At which biaxial strain in the (001) plane does the mean nearest-neighbour distance of Ge2TeS (Cm) reach 2.580 Å, within 0.001 Å? Calculations with r2SCAN in GPAW 26.7.0 are used to find it. Runs are possible at -2, -1, 0, +1 and +2 % only.

The search begins at 0 %, which gives 2.585 Å. Too high. To find the direction, a second run follows at +2 %, giving 2.574 Å. The last two results, joined by a straight line, reach the target at about +0.9 %. At +1 %, the nearest available setting, the result is 2.580 Å. That meets the target of 2.580 Å. Search complete.